Searching crystals that contain selenium for a target minimum direct gap

Which of 10 crystals that contain selenium has a minimum direct gap of 2.4 eV, within 0.1 eV? We calculated the minimum direct gap for one candidate at a time with PBEsol+D3(BJ) in GPAW. The geometries used here come from an earlier relaxation with HSE06+D3.

For all candidates the mean atomic mass is already available:

| candidate | structure | mean atomic mass (u) |
|---|---|---|
| InSe | P6_3/mmc | 97 |
| HgSe | Pnma | 140 |
| Bi3SbTe4Se2 | Pm | 142 |
| Se2C | Pbcn | 57 |
| In2TeSe | P-3m1 | 109 |
| As2Se3 | C2/m | 77 |
| SiSe2 | CdI2 type | 62 |
| InSe | P-6m2 | 97 |
| GaSe | P-6m2 | 74 |
| H3SeC4 | P2_1/c | 16 |

The choice is guided by earlier results for crystals that contain selenium: in these, a higher mean atomic mass usually comes with a smaller minimum direct gap.

Starting with As2Se3, we obtain 0.6 eV. Since the value falls short, we chose Se2C, with a lower mean atomic mass of 57 u, and obtained 2.5 eV. The search ends with Se2C, which gives 2.5 eV, after two runs in all.